Which of 11 crystals that contain molybdenum has a shear modulus of 91.4 GPa, to within 6.0 GPa? Each candidate is calculated in turn with PET-OMAD-S in UPET 0.3.1.

For reference, the table below lists the formation energy of every candidate from previous calculations.

```
candidate   structure  formation energy (eV/atom)
W3Mo2Si10        C2/m                     -0.5061
TiTaMo2        P4/mmm                     -0.1053
NbMo3N4         P-3m1                     -0.7558
IrMoGe2          P2_1                     -0.2247
TaW2Mo           Cmm2                     -0.0411
Ti2TaMoSi4       Pmm2                     -0.4642
WMo2N3         Cmc2_1                     -0.5523
AlRu2Mo       Heusler                     -0.3094
WMo2Sn6          C222                      0.2034
TiAlMoC         P-6m2                     -0.5535
Ta2Mo            Fmmm                     -0.0609
```

Candidates are picked using a trend seen in earlier results for crystals that contain molybdenum, where a higher formation energy mostly goes with a lower shear modulus.

The search starts with IrMoGe2, which gives 73.7 GPa.

This is too low, so a crystal with a lower formation energy is tried next: AlRu2Mo, whose formation energy is -0.3094 eV/atom. It gives 88.2 GPa.

The search is complete after two runs, as this is the crystal sought.